Among 9 crystals of space group Immm, one with a net spin moment per atom of 1.322 μB, within 0.060 μB, is sought. Calculations use PBEsol in Quantum ESPRESSO, one candidate per run.

For each candidate, the mean nearest-neighbour distance is available from earlier calculations. The values are as follows.

```
candidate	mean nearest-neighbour distance (Å)
RuSi3O8	1.7933
Co2Pd	2.4869
Mg3Mn4O7	2.1208
NbCr2N3	2.0373
AlFeF5	1.8173
Mn2FeCo	2.3990
MnFe2Co	2.4172
Ni2Pt	2.5361
Fe2MoB4	1.9287
```

The choice is guided by earlier results for crystals of space group Immm: where the mean nearest-neighbour distance is larger, the net spin moment per atom is mostly larger as well.

MnFe2Co is calculated first and gives 2.005 μB. NbCr2N3 follows, chosen for its smaller mean nearest-neighbour distance of 2.0373 Å. Result: 0.739 μB. The value is too low. Mn2FeCo, whose mean nearest-neighbour distance is larger at 2.3990 Å, gives 1.645 μB. The result is above target. Next is Mg3Mn4O7, with a smaller mean nearest-neighbour distance of 2.1208 Å, giving 1.339 μB. The result lies within the tolerance, so the search stops at this crystal.